This search goes through 10 crystals that contain indium to find one with a maximum zone-centre phonon frequency without LO shift of 190 cm⁻¹, within 10 cm⁻¹. Candidates are calculated one by one with PBEsol, using the unnamed code.

Before choosing, we collect what is already known. Earlier calculations provide the mean nearest-neighbour distance for each candidate:

| candidate | structure | mean nearest-neighbour distance (Å) |
|---|---|---|
| In2CuAgS4 | I-4 | 2.3600 |
| InCu2Sb | P-6m2 | 2.5802 |
| InTlSbN | P3m1 | 2.3830 |
| AlGaInAs3 | P6_3mc | 2.4835 |
| In4NiCu | P4/mmm | 2.6628 |
| MgHfIn2O6 | P-3m1 | 2.0886 |
| InNi | P6/mmm | 2.6061 |
| GaIn3As4 | Cm | 2.5434 |
| In2Ni3Cu | P-6m2 | 2.4879 |
| In3Co | P6_3/mmc | 2.5659 |

To decide which candidate to try, we use what is known about crystals that contain indium. Earlier results show that those with a larger mean nearest-neighbour distance mostly have a lower maximum zone-centre phonon frequency without LO shift.

First, InNi is calculated. The result is a maximum zone-centre phonon frequency without LO shift of 249 cm⁻¹.

This is too high, so the next candidate should have a larger mean nearest-neighbour distance. We take In4NiCu, whose mean nearest-neighbour distance is 2.6628 Å. It gives 196 cm⁻¹.

The value is within the tolerance. This crystal is therefore the one sought, and the search ends after two runs.